Biaxial strain in the (0001) plane and the maximum zone-centre phonon frequency without LO shift of La2SO2 (P-3m1)

This section asks one question. What biaxial strain in the (0001) plane gives La2SO2 (P-3m1) a maximum zone-centre phonon frequency without LO shift of 430.68 cm⁻¹, within 1.00 cm⁻¹? Runs with PBEsol in Quantum ESPRESSO 7.5 settle it. The available settings are 0, +1.5, +3 and +4.5 %. No others can be used.

At +3 %, the first run yields 421.03 cm⁻¹. This is too low. One run does not show which way to go. So a second run is made at +4.5 %. It gives 430.53 cm⁻¹. The value falls within the tolerance. The search took two runs in all.